**Searching crystals that contain niobium for a chosen formation energy**

A formation energy of -1.2886 eV/atom, within 0.0800 eV/atom, is wanted from one of 10 crystals that contain niobium. Calculations with PBEsol in VASP test the candidates one after another.

The table below shows the mean nearest-neighbour distance of each candidate, as found in earlier calculations.

| candidate | structure | mean nearest-neighbour distance (Å) |
|---|---|---|
| NbCoNiRu | Pmmm | 2.6049 |
| ZrNb2C3 | P-3m1 | 2.2472 |
| Ta3NbN4 | C2/c | 2.1911 |
| Zr4NbN5 | R-3m | 2.2515 |
| LiNbAlSbO6 | Pm | 1.8905 |
| K6NbAsSe8 | R3 | 2.7049 |
| NaNbN2 | R-3m | 2.1966 |
| Hf2NbAlO8 | I-4 | 1.8911 |
| TiNb2CN2 | I4/mmm | 2.1223 |
| NbMnAlCo | F-43m | 2.5454 |

A guide for crystals that contain niobium: when the mean nearest-neighbour distance is larger, the formation energy is mostly higher. Earlier results show this.

The first calculation, for NaNbN2, gives a formation energy of -0.9262 eV/atom. Since the value is too high, the next candidate has a smaller mean nearest-neighbour distance. That is TiNb2CN2, with 2.1223 Å. Its result is -1.2171 eV/atom. The target was -1.2886 eV/atom, and this crystal meets it. We stop after two runs.